For a set of 11 crystals that contain selenium, the task is to find one with a formation energy of −0.3734 eV/atom, within 0.0200 eV/atom. Candidates are calculated one by one with PET-OMat-S+D3(BJ) in UPET. Below, the table lists the mean atomic mass of each candidate, which is already known.

```
candidate,mean atomic mass (u)
W4Te3Se5 (Pm),126
MgGa2Se4 (R-3m),69
SbSeS (C2/m),78
Bi3SbTe5Se (Pm),147
WSeS (P3m1),98
Zr2Sn3Se5S5 (P3m1),73
ZnBeTeSe (P3m1),70
Ga3InSe2S2 (P3m1),68
AlInTeSe (Pm),87
SnSe2 (CdI2 type),92
Hg4Se3S (Pm),134
```

Among crystals that contain selenium, a higher mean atomic mass has mostly come with a higher formation energy in earlier results. The search used this to decide which candidate to try.

Zr2Sn3Se5S5 is calculated first, with a result of −0.8839 eV/atom. Since the value is too low, the next candidate is Hg4Se3S, with a higher mean atomic mass of 134 u. Its result is −0.1424 eV/atom. Because this is too high, we move to a lower mean atomic mass and calculate WSeS, whose mean atomic mass is 98 u. This gives −0.7474 eV/atom. The last two results give a linear estimate of about 120 u for the mean atomic mass. Among the candidates left, W4Te3Se5 is closest with 126 u, and its result is −0.3595 eV/atom. The search stopped here, since this crystal gives the required value within the tolerance.